### Finding the share of Na replaced by Li that gives NaScNCl (R3m) a desired lattice parameter c

For NaScNCl (R3m), the share of Na replaced by Li is sought at which its lattice parameter c comes to 17.8306 Å, within 0.1000 Å, by means of PET-MAD-S 1.6 calculations performed with UPET. Calculations are available only at 0, 33.3, 66.7 and 100 %, so the answer can be given only in terms of these settings.

The first run, at 0 %, gives 19.0701 Å. The opening run used a setting at the limit of the range, and its value turned out to be too high. This left only one side of the range open, so the search moved on to 33.3 %, where the value was 18.8185 Å.

Continuing in the same direction, since the last step did not go far enough, the next run at 100 % gives 17.6114 Å. The target is now enclosed by the runs at 33.3 % and 100 %, so the next calculation is made at 66.7 %, in between, and it returns 18.2375 Å. The search ends without a setting that meets the tolerance. The target of 17.8306 Å lies between the results at the neighbouring settings 66.7 % and 100 %, yet neither comes close enough, the nearer being 100 % with 17.6114 Å. A straight line between the two results would reach the target at about 88 %.